Which share of Ga replaced by In gives AlGa4Sb5 (Cm) a mean nearest-neighbour distance of 2.7087 Å, within 0.0040 Å? Each run is a PET-OMAD-S calculation in UPET 0.3.1. Runs are limited to 0, 37.5, 62.5, 75 and 100 %.

Initial setting 37.5 % gives 2.6720 Å.

This is too low, but one point gives no direction. Trying 75 %, which gives 2.7151 Å.

Bracketed by 37.5 % and 75 %. Next run at 62.5 %, between them, gives 2.7059 Å.

This is within the tolerance, so the search ends.